### A search over share of Ga replaced by In for a target mean nearest-neighbour distance of GaAlP2 (P3m1)

We determine the share of Ga replaced by In for which the mean nearest-neighbour distance of GaAlP2 (P3m1) equals 2.4186 Å within 0.0010 Å, and we do so by running GFN1-xTB calculations in tblite 0.8.0. For this question, the available settings are 0, 33.3, 66.7 and 100 %, and we cannot compute any values in between.

We start at 66.7 % and obtain 2.4275 Å. We are above the target but cannot yet tell which way to go, so we run at 0 % as well. This gives 2.4110 Å. The last two runs suggest, by a straight line, that the target lies at about 31 %. We therefore run at 33.3 %, the closest available choice, and get 2.4181 Å. This lies within the tolerance of the target, so the search ends after three runs.

To keep track of the steps, the table below sets out every run in the order in which it happens.

| share replaced (%) | mean nearest-neighbour distance (Å) |
|---|---|
| 66.7 | 2.4275 |
| 0 | 2.4110 |
| 33.3 | 2.4181 |